To find the share of N replaced by P for which the formation energy of Hf5CN4 (I4/m) is -1.29 eV/atom (within 0.03 eV/atom), I ran a series of PBE calculations in CP2K. Only 0, 25, 50, 75 and 100 % can be used as settings.

At 75 %, the first calculation yields -1.23 eV/atom. The value is too high. Since one run alone does not indicate the direction, I tried 100 % next and obtained -1.22 eV/atom. The change went the wrong way. Turning to the other side, at 50 %, gives -1.30 eV/atom. This is within the tolerance of the target, so I stopped the search here. An interpolation between the runs places exactly -1.29 eV/atom at about 53.6 %.

For reference, all of these runs are collected in the following table in the order I made them.

```
share replaced (%)  formation energy (eV/atom)
75                                       -1.23
100                                      -1.22
50                                       -1.30
```